Finding, among scandium-doped crystals that contain tellurium, a crystal that meets a required change in volume per atom

The task is to find one of 12 scandium-doped crystals that contain tellurium whose change in volume per atom is -0.655 %, within 0.100 %. The change in volume per atom is obtained from calculations with rVV10 in the unnamed plane-wave code, made for a single candidate at a time.

For each of the candidates, the distance to the site's neighbours has been determined in previous calculations. The values are as follows.

```
candidate   crystal structure                      defect  mean distance to neighbours (Å)
MoTe2                P6_3/mmc  Sc-doped, cell of 24 atoms                           2.8702
In2Te3                   R-3m  Sc-doped, cell of 35 atoms                           2.9754
Ge2BiSbTe5                R3m  Sc-doped, cell of 36 atoms                           3.0031
Sb2Te3                   R-3m  Sc-doped, cell of 35 atoms                           2.9936
TaMoTeSe3                P3m1  Sc-doped, cell of 24 atoms                           2.7720
PtMoTe4                 P-6m2  Sc-doped, cell of 24 atoms                           2.8877
Bi4Sb2Te9                C2/m  Sc-doped, cell of 30 atoms                           3.0059
WMoTe3S                  P3m1  Sc-doped, cell of 24 atoms                           2.8534
WTe2                 P6_3/mmc  Sc-doped, cell of 24 atoms                           2.8761
Zr2TiWTe8                 P-1  Sc-doped, cell of 36 atoms                           2.8931
WMo3Te6Se2               P3m1  Sc-doped, cell of 48 atoms                           2.7802
TiTe2               CdI2 type  Sc-doped, cell of 27 atoms                           2.8908
```

Earlier results for scandium-doped crystals that contain tellurium show that those with a larger distance to the site's neighbours mostly have a smaller change in volume per atom. This guides the choice among the candidates. The search starts with Sc-doped PtMoTe4, and the result is 1.379 %. Being too high, this points towards a larger distance to the site's neighbours. The candidate Sc-doped Bi4Sb2Te9, with a distance to the site's neighbours of 3.0059 Å, gives -0.662 %. This is the crystal that was sought, and the search ends here.